This search looks for the biaxial strain in the (001) plane that brings the density of Al2GaIn2Sb5 (Cm) to 5.25 g/cm³ (tolerance 0.01 g/cm³). Calculations use rSCAN in VASP. The available settings are limited to -4.5, -3, -1.5 and 0 %, and the answer must be sought among these.

First run at 0 %: 5.06 g/cm³.

The value so far is too low. Since stretching a crystal usually lowers its density, the next run uses -3 %, which gives 5.25 g/cm³.

That is within the tolerance, so the search stops here after two runs.